Candidate search for a given density among crystals that contain carbon

15 crystals that contain carbon are candidates. Goal: density 8.48 g/cm³ within 0.40 g/cm³. The density of each is computed in turn with PET-OMAD-S in UPET. The mean atomic mass of each candidate is already known:

| candidate | structure | mean atomic mass (u) |
|---|---|---|
| GeSn2C | P3m1 | 80.5 |
| Ta2RuCN2 | Pm | 83.8 |
| Si4GeSn2C | Cm | 54.3 |
| CuCSN | R3m | 30.4 |
| HfTa5C6 | P-3m1 | 96.3 |
| ZrMoCN | P4/mmm | 53.3 |
| ZrHfCN | I-4m2 | 73.9 |
| ZrSi5C6 | P3m1 | 25.3 |
| YRh3C | Pm-3m | 81.9 |
| Ca3Mg5C16 | Fmmm | 18.1 |
| GeSn2C | I2_12_12_1 | 80.5 |
| Si5Ge5PbC | Cm | 60.2 |
| Sr6CSN2 | P4/mmm | 59.8 |
| Zr2HfC3 | I4/mmm | 66.2 |
| Si6GeC5 | Cm | 25.1 |

For crystals that contain carbon, earlier results indicate that mean atomic masses and densities mostly rise together. Candidates are chosen accordingly.

The search begins with Si5Ge5PbC, which gives 4.87 g/cm³.

The value is too low. Ta2RuCN2, with a higher mean atomic mass of 83.8 u, comes next and gives 12.39 g/cm³.

The last two results, joined by a straight line, place the target near a mean atomic mass of 71.5 u. ZrHfCN, with 73.9 u, is closest of those left. Result: 10.21 g/cm³.

A straight line through the last two results puts the target at a mean atomic mass of about 66.0 u. Nearest among those left: Zr2HfC3 (66.2 u), giving 8.74 g/cm³.

This crystal satisfies the search for 8.48 g/cm³. Total: four runs.